Which isotropic strain gives SiGe (CsCl type) a pressure of -3.6 GPa, to a tolerance of 0.2 GPa? Runs with PBE in the unnamed plane-wave code settle the question. The settings open to calculation are restricted to -1.71, -0.94, +1.79, +2.19, +3.4, +4.02 and +5.61 %.

At -0.94 %, the starting point, the result is 2.2 GPa.

Given that compressing the lattice raises the pressure, a value that is too high points towards +2.19 %. The run at that setting gives -4.1 GPa.

From the last two runs, a linear estimate puts the target at about +1.94 %. At +1.79 %, the nearest setting to this, the result is -3.5 GPa.

That result lies within the tolerance, and the search is complete.